Problem: from 13 crystals of four elements, find a crystal with an elastic constant C11 of 228 GPa (tolerance 20 GPa). The elastic constant C11 is computed with PET-OMAD-S in UPET for one candidate at a time. The table below gives the volume per atom of every candidate, taken from earlier calculations.

| candidate | volume per atom (Å³) |
|---|---|
| SrHfSb2Te2 (P4mm) | 27.494 |
| Ca6As2Br3Cl3 (P-4m2) | 27.493 |
| Sr2BN2Cl (R-3m) | 20.166 |
| HfTa3CN3 (Pm-3m) | 10.764 |
| Ta3VMoC5 (R3m) | 10.357 |
| LiBe2SiGe (P4/nmm) | 13.893 |
| Zn2CdSe2S (I-4m2) | 23.015 |
| Al2SbP2N (I-4m2) | 18.147 |
| Li2CdGe2Sn (R3m) | 20.838 |
| Na2HfMoO6 (R3) | 11.953 |
| Ti3Mo3C2O4 (P-3m1) | 10.030 |
| In8As4PN3 (R3m) | 22.684 |
| Ga2BSbAs2 (P3m1) | 21.036 |

For crystals of four elements, earlier results suggest that a larger volume per atom usually comes with a lower elastic constant C11, so the choice follows that trend. For Al2SbP2N, chosen first, the result is 124 GPa. The last value is too low. Choosing a smaller volume per atom leads to Na2HfMoO6, with a volume per atom of 11.953 Å³, which gives 225 GPa. This matches the target of 228 GPa within the tolerance. The crystal sought has been found.